Which of 12 films that contain molybdenum has a surface energy of 2.86 J/m², within 0.08 J/m²? We calculate the surface energy with PBE in Quantum ESPRESSO, one candidate at a time.

Each candidate already has a calculated mean nearest-neighbour distance. The values are these:

```
candidate	crystal structure	film	mean nearest-neighbour distance (Å)
NbW2Mo(010)	Imm2	6.8 Å	2.72
WMo2(11-20)	P-3m1	4.5 Å	2.58
RbRuMoAs2(100)	I-4m2	5.8 Å	2.71
MoSiGe(110)	I4mm	7.0 Å	2.57
MnMo(100)	Cmmm	7.8 Å	2.54
TaMo4(010)	Fmmm	4.5 Å	2.57
W4Mo(010)	Fmmm	9.0 Å	2.69
WMoSi4(010)	Pmmn	7.9 Å	2.55
WMo3N2(010)	Imm2	8.5 Å	2.08
WMo4(100)	C2/m	19.4 Å	2.67
CaMoO4(001)	I4_1/a	8.7 Å	1.89
TaW2Mo2(110)	I4/mmm	4.5 Å	2.58
```

Earlier results on films that contain molybdenum guide the selection. Where the mean nearest-neighbour distance is larger, the surface energy is mostly higher as well.

1. The first calculation treats WMo3N2(010) and yields 2.00 J/m².
2. The result falls short of the target. We move to a larger mean nearest-neighbour distance and pick MnMo(100) (2.54 Å), which gives 2.44 J/m².
3. The value is too low. Next comes W4Mo(010), with a larger mean nearest-neighbour distance of 2.69 Å, and it gives 3.15 J/m².
4. A linear estimate points to a mean nearest-neighbour distance of roughly 2.63 Å. The closest remaining candidate is WMo4(100), with 2.67 Å. It yields 2.95 J/m².
5. Since the value is too high, we choose WMo2(11-20), whose mean nearest-neighbour distance is smaller at 2.58 Å. Its result is 2.84 J/m².

The value falls within the tolerance, which makes this the crystal the search looks for.